**Pressure needed for a given maximum zone-centre phonon frequency without LO shift in ScTiN2 (P4/mmm)**

The aim is to find the pressure at which ScTiN2 (P4/mmm) has a maximum zone-centre phonon frequency without LO shift of 654.5 cm⁻¹, within 3.0 cm⁻¹. Method: PBEsol in Quantum ESPRESSO. Runs are possible only at the following settings: 0, 5, 10 and 15 GPa.

At 10 GPa the result is 640.1 cm⁻¹.

This falls short of the target. To find the direction, a second run is made at 0 GPa. The result is 605.3 cm⁻¹.

By a straight line through the last two points, the target lies at about 14.1 GPa. 15 GPa is the nearest setting and gives 656.2 cm⁻¹.

This is within the tolerance of the target, so the search ends.